**On the biaxial strain in the (010) plane at which Sc2Al2InN5 (C2/m) attains a set strain normal to the plane**

At which biaxial strain in the (010) plane does the strain normal to the plane of Sc2Al2InN5 (C2/m) come to 0.24 %, within 0.04 %? Calculations with PET-OMat-S, run in UPET, are used to answer this. Only the settings -1, -0.5, +0.5 and +1 % can be used for runs.

The first run is made at -1 %. Result: 0.45 %. So far the result is too high. It is known that a crystal that is stretched in a plane usually gets thinner across it. The next setting was therefore +0.5 %, which gave -0.20 %.

A linear estimate from the last two runs puts the target near -0.52 %. The closest setting available is -0.5 %, which gives 0.22 %. The target of 0.24 % is met within the tolerance. The search is complete after three runs.